Target: a minimum direct gap of 4.5 eV, within 0.1 eV, among 11 crystals with the cubic perovskite structure. Each candidate is calculated in turn with PBE0@PBE in GPAW 26.7.0. Prior to the calculations, each structure was relaxed with PBE.

For guidance, the table gives the already known mean atomic mass of every candidate.

\begin{tabular}{lr}
\hline
candidate & mean atomic mass (u) \\
\hline
SrZrO3 & 45.37 \\
LaAlO3 & 42.78 \\
KCdCl3 & 51.57 \\
KMgF3 & 24.08 \\
HfPbO3 & 86.74 \\
SnSiO3 & 38.96 \\
KPbCl3 & 70.53 \\
RbSnBr3 & 88.78 \\
GeSiO3 & 29.74 \\
PbZrO3 & 69.28 \\
YAlO3 & 32.78 \\
\hline
\end{tabular}

Earlier results for crystals with the cubic perovskite structure show that those with a higher mean atomic mass mostly have a smaller minimum direct gap. This guides the choice of candidates.

A first calculation for YAlO3 returns 6.1 eV. That is too high, so a crystal with a higher mean atomic mass is next: KCdCl3, with a mean atomic mass of 51.57 u. It gives 4.5 eV. That matches the target of 4.5 eV, and the search ends after two runs.